At what biaxial strain in the (0001) plane does the maximum zone-centre phonon frequency without LO shift of Si5PbN8 (R-3m) come to 840.2 cm⁻¹, within 5.0 cm⁻¹? To find out, calculations were run with PBEsol in the unnamed code. Calculations are available only at the settings 0, +1.5, +3 and +4.5 %.

Starting at 0 %, the calculation produces 876.0 cm⁻¹.
First run: extreme setting, value too high. Only the settings on one side remain, so +1.5 % comes next. Result: 842.4 cm⁻¹.
The result falls within the tolerance, which ends the search after two runs.